**Finding the pressure that gives C (diamond) a chosen mean nearest-neighbour distance**

Using LAMMPS with LCBOP, we search for the pressure at which C (diamond) reaches a mean nearest-neighbour distance of 1.5306 Å, within 0.0007 Å. Calculations are available only at the following settings: 0, 4, 8 and 12 GPa.

The first run, at 0 GPa, gives 1.5438 Å. The value so far is too high. Since pressure usually brings the atoms closer together, the next setting should lie on the side this indicates, so we try 4 GPa. It gives 1.5392 Å. Taking the last two runs and joining them with a straight line, we expect the target at roughly 11.5 GPa. The closest available setting, 12 GPa, gives 1.5307 Å. The result lies within the tolerance, so no further runs are needed.